This memo describes a search among 10 crystals of three elements for a crystal whose maximum zone-centre phonon frequency without LO shift is 570.7 cm⁻¹, within 10.0 cm⁻¹. Each candidate is calculated in turn with r2SCAN+D3(BJ)-ATM in the unnamed code.

The table below lists the volume per atom of every candidate, taken from earlier calculations.

| candidate | structure | volume per atom (Å³) |
|---|---|---|
| LiNbS3 | R3c | 19.1 |
| WSeS | Pm | 19.5 |
| Sr2TiO4 | I4/mmm | 13.5 |
| ZnCdTe2 | P-4m2 | 31.3 |
| BaZrO3 | cubic perovskite | 14.8 |
| Y2CdS4 | spinel | 25.1 |
| Sc4AlN5 | C2/m | 10.7 |
| Hf3Ge3N8 | Imm2 | 11.9 |
| Al5GaP6 | P31m | 20.3 |
| Al4Se3S | P3m1 | 24.3 |

In earlier results for crystals of three elements, the volume per atom and the maximum zone-centre phonon frequency without LO shift mostly move in opposite directions, so that a larger volume per atom tends to mean a lower maximum zone-centre phonon frequency without LO shift. The candidates are picked with this in mind. First, ZnCdTe2 is calculated, giving 171.4 cm⁻¹. Since the value is too low, the next choice is LiNbS3, with a smaller volume per atom of 19.1 Å³. The result is 456.4 cm⁻¹. From the last two results, a straight line reaches the target at a volume per atom of roughly 14.2 Å³. The remaining candidate closest to this is BaZrO3, at 14.8 Å³, and it gives 503.1 cm⁻¹. That is too low. A candidate with a smaller volume per atom is needed, so Hf3Ge3N8 (11.9 Å³) comes next and gives 887.0 cm⁻¹. A linear estimate puts the target at a volume per atom of about 14.3 Å³. Of the remaining crystals, Sr2TiO4 comes closest with 13.5 Å³, and its calculation gives 568.9 cm⁻¹. The result lies within the tolerance, which makes this the crystal the search set out to find.